The target is a mean nearest-neighbour distance of 1.9142 Å for Ge2CSO (Cc), to within 0.0004 Å. Runs with PBE in VASP 6.6.1 at different values of the biaxial strain in the (001) plane are used to locate it. The calculations are restricted to the following settings: -1.5, -0.75, 0, +0.75 and +1.5 %.

At 0 %, the starting point, the result is 1.9196 Å. With the value too high, the choice of the next setting follows from the fact that stretching a crystal usually moves its atoms apart. Accordingly, −0.75 % is tried next, and it yields 1.9170 Å. A straight line through the last two runs reaches the target at about −1.56 %. The nearest available setting is −1.5 %, which gives 1.9142 Å. This is within the tolerance, and the search ends with three runs in total.